Search among 11 crystals of three elements for a minimum direct gap of 4.33 eV (tolerance 0.20 eV). Each candidate run separately, PBE+SOC in GPAW 26.7.0. Crystal structures were relaxed with PBEsol before these calculations. Mean atomic mass of each candidate, already known:

| candidate | mean atomic mass (u) |
|---|---|
| CsK3Se6 (Cm) | 72 |
| SiGeO4 (F-43m) | 27 |
| AlGa2As3 (Cm) | 65 |
| BaCd2As2 (P-3m1) | 102 |
| Sc3GaO6 (R3) | 30 |
| Y2GaN3 (P3m1) | 48 |
| AlIn2P3 (I-4m2) | 58 |
| MgSnSe2 (R-3m) | 75 |
| AlInP2 (R3m) | 51 |
| ZrSnC2 (P-4m2) | 58 |
| GaIn3O6 (R3) | 51 |

The choice of candidates relies on earlier results for crystals of three elements, in which a higher mean atomic mass has mostly come with a smaller minimum direct gap.

The first candidate, GaIn3O6, gives 1.51 eV. Below target, so lower mean atomic mass next: SiGeO4, mean atomic mass 27 u, gives 4.28 eV. This is the crystal sought. Search closed.